Among 8 crystals of space group Fmmm that contain oxygen, the task is to identify a crystal whose lattice parameter a equals 5.406 Å within 0.090 Å. Each candidate in turn is calculated with r2SCAN in VASP 6.6.1. The following table gives the mean atomic mass of each candidate, which is known beforehand.

\begin{tabular}{lr}
\hline
candidate & mean atomic mass (u) \\
\hline
W2S3O3 & 64 \\
HfSiO4 & 45 \\
HfSiGe2Sn4O16 & 45 \\
LaTaN2O & 73 \\
SnSiO4 & 35 \\
SiGeO4 & 27 \\
La2FeO4 & 57 \\
ZrSi4GeSn2O16 & 32 \\
\hline
\end{tabular}

Among crystals of space group Fmmm that contain oxygen, earlier results show that those with a higher mean atomic mass mostly also have a larger lattice parameter a. This trend guided the choice of candidates.

The search begins with W2S3O3, for which the calculation gives 7.556 Å. As this is above the target, the next candidate is SiGeO4, whose mean atomic mass of 27 u is lower. Its calculation yields 5.388 Å. Since this lies within the tolerance, the crystal in question is the one sought, and the search stops after two runs.